Picking a crystal by its density from crystals that contain germanium

Which of 12 crystals that contain germanium has a density of 6.3 g/cm³, within 0.3 g/cm³? I calculate the density with AM05 in VASP, one candidate at a time.

The following table gives the known mean atomic mass of every candidate.

\begin{tabular}{lrr}
\hline
candidate & structure & mean atomic mass (u) \\
\hline
InAgGeSe4 & I-4 & 87 \\
HfTiGe2O6 & Fm-3m & 47 \\
V6RuGe & Pm-3 & 60 \\
NiPtGe & P4/nmm & 109 \\
Ru3OsGeSn3 & P1 & 115 \\
ZrSiGe2O8 & Cmmm & 33 \\
Si3GeO8 & Pmmm & 24 \\
V2Si3Ge & Amm2 & 43 \\
SiGe3 & P-4m2 & 61 \\
Ge2SnC & R3m & 69 \\
K2BaGeO4 & I-4 & 44 \\
Na2GeO3 & Cmc2\_1 & 28 \\
\hline
\end{tabular}

To pick candidates, I rely on what earlier results show for crystals that contain germanium: those with a higher mean atomic mass mostly have a higher density. I begin the search with V6RuGe and obtain 7.6 g/cm³. The result is above the target. I therefore choose HfTiGe2O6, with a lower mean atomic mass of 47 u, and get 6.3 g/cm³. It matches the target of 6.3 g/cm³ within the tolerance, so this is the crystal I was looking for.